Runs with G0W0@PBE in VASP 6.6.1 were used to locate the shear strain between [1-100] and [11-20] at which the minimum direct gap of Si (P6_3/mmc) equals 1.52 eV to within 0.01 eV. The crystal structures were relaxed with PBEsol beforehand, and these calculations use those geometries. The set of possible settings is fixed: 0, +0.75, +1.5 and +2.25 %.

The first run, at 0 %, gives 1.65 eV.

The opening run was at the limit of the settings and gave too high a value. All other settings are therefore on the same side, and +1.5 % came next. It returned 1.56 eV.

Drawing a straight line through the last two results gives roughly +2.17 %. The next run is at +2.25 %, the nearest available setting, and gives 1.51 eV.

With this result inside the tolerance, the search is complete after three runs.